Calculations with PBEsol in GPAW 26.7.0 were used to find the share of In replaced by Ga that brings the band gap of InSe (single layer) to 1.97 eV within 0.02 eV. The computed settings are restricted to 0, 25, 62.5, 87.5 and 100 %.

The initial calculation at 25 % yields 1.70 eV. The result lies below the target. A second run at 87.5 %, needed to establish the direction, gives 1.96 eV. The result agrees with the target of 1.97 eV within the tolerance, so no further runs were made.